This entry seeks, among 14 crystals that contain phosphorus, one with a band gap of 5.4 eV, within 0.2 eV. The band gap is calculated for one candidate at a time with LDA in GPAW 26.7.0. Relaxed structures served as input, obtained beforehand with PBEsol.

For every candidate the mean atomic mass is already available:

<table>
<tr><th>candidate</th><th>mean atomic mass (u)</th></tr>
<tr><td>P2O5 (Fdd2)</td><td>20</td></tr>
<tr><td>Al3SbAsP (Cm)</td><td>51</td></tr>
<tr><td>GaIn3P4 (P-4m2)</td><td>67</td></tr>
<tr><td>BaLi2MgP2O8 (P-3m1)</td><td>26</td></tr>
<tr><td>CsPTeH2O3 (Cm)</td><td>43</td></tr>
<tr><td>Mg2PCl (P-6m2)</td><td>29</td></tr>
<tr><td>In4As3P (Amm2)</td><td>89</td></tr>
<tr><td>Ga2AsP (P-4m2)</td><td>61</td></tr>
<tr><td>Al4SbAs2P (Amm2)</td><td>51</td></tr>
<tr><td>Ag6AsP (P4/mmm)</td><td>94</td></tr>
<tr><td>Sc2AlGa3P5N (P31m)</td><td>41</td></tr>
<tr><td>Al12BiSb4AsP6 (Cm)</td><td>53</td></tr>
<tr><td>BaFe2AsP (I4mm)</td><td>71</td></tr>
<tr><td>VIn2PO8 (Amm2)</td><td>37</td></tr>
</table>

Earlier results for crystals that contain phosphorus show that those with a higher mean atomic mass mostly have a smaller band gap. This guides the choice among the candidates.

1. Al12BiSb4AsP6 comes first. Its band gap is 0.4 eV.
2. The value is below the target. A candidate with a lower mean atomic mass, P2O5 at 20 u, gives 5.3 eV.

That value meets the target of 5.4 eV, so this crystal is the one looked for.